Search over biaxial strain in the (001) plane for a prescribed density of ZrNi (Cmcm)

At which biaxial strain in the (001) plane does ZrNi (Cmcm) attain a density of 7.854 g/cm³, within a tolerance of 0.007 g/cm³? Calculations with PET-OMAD-S in UPET are used to answer this. The set of admissible settings is restricted to -2.4, -1.6, -0.8 and 0 %.

Starting at 0 %, the value obtained is 7.711 g/cm³. The present value is too low. As stretching a crystal usually lowers its density, the appropriate next setting is −1.6 %. The calculation at this setting gives 7.806 g/cm³. On a linear estimate from the last two runs, the target lies near −2.41 %. The closest setting available is −2.4 %, and the result there is 7.855 g/cm³. As this lies within the tolerance, the search terminates here.